### A crystal with a chosen isotopically pure lattice thermal conductivity at 300 K among crystals that contain cadmium

This entry searches 15 crystals that contain cadmium for an isotopically pure lattice thermal conductivity at 300 K of 2.1 W/(m K) within 0.4 W/(m K), calculating one candidate at a time by PBEsol in VASP 6.6.1.

The following table collects the Debye temperatures of the candidates, taken from earlier calculations.

| candidate | structure | elastic Debye temperature (K) |
|---|---|---|
| Cd2HgSe3 | P3m1 | 165.98 |
| CdPb2Te2S | P-3m1 | 179.19 |
| ZnCd2Te3 | P3m1 | 176.33 |
| MgCdSeS | P3m1 | 225.68 |
| MgCdS2 | P3m1 | 258.72 |
| Zn2CdSeS2 | I-4m2 | 271.80 |
| Cd3SeS2 | I-4m2 | 204.43 |
| Ga2CdSe4 | I-4 | 220.27 |
| Mg2CdSeS2 | Cmc2_1 | 252.42 |
| Cd2TeS | R3m | 180.65 |
| MgCdTe2 | P3m1 | 165.60 |
| Cd4Se3S | P-43m | 188.40 |
| GaIn3Cd2O8 | R-3m | 374.30 |
| MgCd2Se3 | P3m1 | 195.73 |
| Cd3TeSeS | Imm2 | 180.74 |

Earlier results for crystals that contain cadmium show that those with a higher Debye temperature mostly have a higher isotopically pure lattice thermal conductivity at 300 K, and I use this to guide the choice.

The first candidate is Cd4Se3S, and its isotopically pure lattice thermal conductivity at 300 K comes out as 8.2 W/(m K).

That is too high, so I turn to a crystal with a lower Debye temperature: Cd2HgSe3, whose Debye temperature is 165.98 K. It gives 2.3 W/(m K).

So this is the crystal the search was meant to find.